Which biaxial strain in the (0001) plane brings the volume per atom of Ge2SnSe3 (P-3m1) to 24.108 Å³ within 0.010 Å³? MACE-MPA-0 runs in MACE decide it. Only -0.5, 0, +0.5 and +1 % are available as settings.

First run at +0.5 %: 24.302 Å³.

Stretching a crystal usually gives it more volume. With the value too high, this points to -0.5 %, which gives 24.114 Å³.

The target of 24.108 Å³ is met within tolerance, so the search stops here.